PBE+D3(BJ) calculations in CP2K, one candidate at a time, seek a band gap of 0.43 eV (within 0.07 eV) among 13 crystals of space group I-42m.

For each candidate, the formation energy from earlier calculations is as follows.

| candidate | formation energy (eV/atom) |
|---|---|
| Li3PS4 | -1.0497 |
| K2AlInTe4 | -0.7645 |
| In4As3P | -0.1898 |
| Ga4SbPN2 | -0.0382 |
| ZnCu2GeTe4 | -0.1815 |
| In4SbAs3 | -0.1419 |
| In4SbP3 | -0.1393 |
| Ga4As3P | -0.3455 |
| Ga4SbAs2P | -0.2802 |
| Ga4Bi2SbP | -0.0636 |
| Li3PSe4 | -0.7393 |
| Al4As3P | -0.4788 |
| In2CdSe4 | -0.5496 |

Among crystals of space group I-42m, those with a higher formation energy have mostly had a smaller band gap in earlier results, and the choice of candidates follows this.

The search starts with Ga4Bi2SbP, whose band gap comes out as 0.00 eV. Too low. Next is ZnCu2GeTe4, whose formation energy is lower at -0.1815 eV/atom, giving 0.00 eV. Too low, hence a lower formation energy. Ga4As3P, at -0.3455 eV/atom, gives 0.66 eV. A linear estimate from the last two results places the target near a formation energy of -0.2883 eV/atom. The closest remaining candidate is Ga4SbAs2P, at -0.2802 eV/atom, giving 0.42 eV. With the result inside the tolerance of the target, this crystal is the one sought. The search took four runs.